### Reaching a target uniaxial stress for SnC (P6_3mc) by adjusting the strain along [11-20] under uniaxial stress

The target is a uniaxial stress of 3.556 GPa for SnC (P6_3mc). A deviation of up to 0.400 GPa is acceptable. We change the strain along [11-20] under uniaxial stress and calculate with LDA in VASP. Only the following settings can be chosen for a run: -1.6, -0.8, +0.8 and +1.6 %.

Our starting point is +0.8 %. There the calculation gives 1.871 GPa.

The current value is too low. Here the physics helps, since more stretching needs more tensile stress. The next setting is therefore +1.6 %. It gives 3.676 GPa.

This result is within the tolerance. No more runs are needed.

The runs also allow an interpolation. It puts the setting for exactly 3.556 GPa at about +1.547 %.